**Which of the films with (100) faces that contain oxygen has the wanted ionisation energy?**

Exercise: which of 11 films with (100) faces that contain oxygen has an ionisation energy of 7.027 eV, within 0.100 eV? The ionisation energy is calculated with HSE06@PBE in GPAW 26.7.0, one candidate at a time. Before these calculations, the structures had been relaxed with PBEsol.

We already know the band gap of every candidate from earlier calculations. The values are as follows.

\begin{tabular}{lrrr}
\hline
candidate & crystal structure & film & band gap (eV) \\
\hline
Li3SbO4(100) & I4/mmm & 10.4 Å & 3.466 \\
SrHfO3(100) & I4/mcm & 8.6 Å & 5.274 \\
GeO2(100) & P4\_2/mnm & 8.8 Å & 3.873 \\
ZnCdO2(100) & Pmn2\_1 & 6.8 Å & 2.413 \\
Al2O3(100) & C2/m & 11.5 Å & 6.220 \\
LaBiSe2O(100) & P4/nmm & 8.2 Å & 1.519 \\
Hf5Se2O8(100) & – & 12 Å, Se at the surface & 1.303 \\
ZnSiO3(100) & C2/m & 17.6 Å & 3.328 \\
TaAlO4(100) & C2/m & 17.4 Å & 5.713 \\
Sr2ZrHfO6(100) & I4/m & 5.7 Å & 5.094 \\
Zr3Hf2O10(100) & – & 9 Å, Hf at the surface & 5.033 \\
\hline
\end{tabular}

For films with (100) faces that contain oxygen, earlier results link the two properties: a larger band gap mostly comes with a higher ionisation energy. This tells us which candidate to try. We start with GeO2(100). The result is 9.868 eV. This is too high. So we pick a crystal with a smaller band gap: LaBiSe2O(100), with 1.519 eV. It gives 5.553 eV. Draw a straight line through the last two points. It meets the target near a band gap of 2.323 eV. The closest remaining candidate is ZnCdO2(100) (2.413 eV). The result is 7.242 eV. Summary of the search. Lower bound on the band gap: 1.519 eV. Upper bound: 2.413 eV. Both bounds follow from the results so far and the search rule. Untried candidates in this range: none. Closest result: ZnCdO2(100), with 7.242 eV.